We want the lattice parameter a of InAs (zinc blende) to equal 6.0987 Å, within 0.0060 Å. The setting we vary is the share of In replaced by Pb. Each run is a GFN1-xTB calculation in tblite. Only the following settings can be chosen for a run: 0, 6.25, 12.5 and 25 %.

Our starting point is 6.25 %. There the calculation gives 6.1164 Å.

We are too high. A single run cannot show the right direction. The second run, at 12.5 %, gives 6.1468 Å.

The last two runs define a straight line. That line hits the target near 2.6 %. We run at 0 %, the nearest setting, and obtain 6.0844 Å.

Look at 0 % and 6.25 %. No other setting lies between them. The target of 6.0987 Å falls between their results. But both results miss the tolerance. So the search ends with 0 % as the closest, at 6.0844 Å. Drawing a straight line between the two results gives about 2.8 %.